To establish the pressure at which the Fermi velocity of PbTe (CsCl type) equaled 7.0 ×10⁵ m/s to within 0.1 ×10⁵ m/s, a series of HSE06 calculations was run in the unnamed code. Only the settings 0, 1.5, 3 and 4.5 GPa were available for the calculations.

The search began at 4.5 GPa, which gave 7.6 ×10⁵ m/s. With the first result too high at an end of the available range, all remaining candidates lay on a single side. 3 GPa was tried next and gave 7.3 ×10⁵ m/s. A linear estimate based on the last two runs gave about 1.5 GPa, and the next calculation was made at the nearest setting, 1.5 GPa. It gave 7.0 ×10⁵ m/s. This value fell within the tolerance, so the search was concluded after three runs.

For reference, the complete set of runs is tabulated below in the order of execution.

| pressure (GPa) | mean Fermi velocity (×10⁵ m/s) |
|---|---|
| 4.5 | 7.6 |
| 3 | 7.3 |
| 1.5 | 7.0 |